The search covered 11 crystals that contain germanium, and the aim was a volume per atom of 13.553 Å³, within 0.300 Å³. The volume per atom was obtained for each candidate in turn with SevenNet-0 in SevenNet 0.13.0.

The table below lists the mean atomic mass of the candidates, which was known before the search began.

\begin{tabular}{lr}
\hline
candidate & mean atomic mass (u) \\
\hline
Si8Ge5C (R3m) & 42.8 \\
Mg2SiGeSe6 (R3) & 62.3 \\
AlAgGe2O6 (R-3) & 37.6 \\
HfGe2 (Cmcm) & 107.9 \\
Zr2GeSnO8 (Pmm2) & 41.8 \\
Ge2N2O (Cmc2\_1) & 37.9 \\
TiGe3O8 (P2/m) & 32.8 \\
MgGeN2 (P3m1) & 31.2 \\
Cu6GeSn (Pmm2) & 71.6 \\
Pd2SiGe (Pmn2\_1) & 78.4 \\
MnNi2Pd3Ge3 (Amm2) & 78.8 \\
\hline
\end{tabular}

For crystals that contain germanium, earlier work had found that the volume per atom tended to be larger when the mean atomic mass was higher. This served as a guide in choosing candidates.

1. The first crystal calculated was HfGe2. Its volume per atom came out at 18.169 Å³.
2. The value lay above the target. The next candidate therefore had a lower mean atomic mass: Pd2SiGe, with 78.4 u, which gave 15.697 Å³.
3. As the value was above the target, Cu6GeSn was calculated next, having a lower mean atomic mass, 71.6 u. It gave 13.630 Å³.

It was thus the crystal that had been looked for, with a result matching the target of 13.553 Å³.